Screening films that contain gallium by ionisation energy

Which of 10 films that contain gallium has an ionisation energy of 5.5 eV, within 0.1 eV? We calculate the ionisation energy for one candidate at a time with PBE in CP2K. All structures had been relaxed beforehand with PBEsol. Previous calculations provide the band gap of each candidate. The table lists them.

| candidate | crystal structure | film | band gap (eV) |
|---|---|---|---|
| GaAlAs2(11-20) | P3m1 | 6.0 Å | 0.879 |
| Al2GaInP4(11-20) | R3m | 3.9 Å | 2.101 |
| Ga4C3(11-20) | R-3m | 6.7 Å | 0.837 |
| AlGa4As5(100) | I-4 | 18.0 Å | 0.950 |
| GaF3(10-10) | R-3c | 7.2 Å | 3.686 |
| AlGaInP3(11-20) | P3m1 | 7.9 Å | 1.369 |
| Ga3In2As5(100) | C2 | 9.2 Å | 0.702 |
| Al2GaAs3(11-20) | P3m1 | 6.0 Å | 0.246 |
| ZnGa2S3O(101) | – | 9 Å, O at the surface | 2.343 |
| Sc2AlGaN4(110) | P4/mmm | 6.5 Å | 0.297 |

Among films that contain gallium, a larger band gap has mostly gone with a higher ionisation energy in earlier results. The search uses this to choose candidates.

1. The search begins with Al2GaInP4(11-20), which gives 6.0 eV.
2. The result exceeds the target. We pick a crystal with a smaller band gap, AlGaInP3(11-20) at 1.369 eV, and obtain 5.5 eV.

With this result the target of 5.5 eV is met, and the search among the crystals is complete.